Which of these 8 crystals of space group Pmm2 has a minimum direct gap of 2.162 eV, to within 0.080 eV? We work through them one at a time with PBEsol in Quantum ESPRESSO 7.5.

Before starting, it helps to have the formation energy of each candidate at hand. These values come from earlier calculations:

| candidate | formation energy (eV/atom) |
|---|---|
| Sc2AlInN4 | −1.2400 |
| KLaHf2O6 | −3.3768 |
| Ca3ZnO4 | −2.5333 |
| KLaTi2O6 | −3.1687 |
| Mg3ZnO4 | −2.3958 |
| KLaZr2O6 | −3.2864 |
| Zn4TeSe2S | −0.6120 |
| KCuAgI3 | −0.7291 |

To pick candidates we lean on earlier results for crystals of space group Pmm2: those with a higher formation energy mostly have a smaller minimum direct gap.

1. First up is Zn4TeSe2S, with a result of 0.924 eV.
2. To bring the value up we choose a lower formation energy: Ca3ZnO4 has −2.5333 eV/atom and gives 2.178 eV.

This is within the tolerance, so the search ends with this crystal after two runs.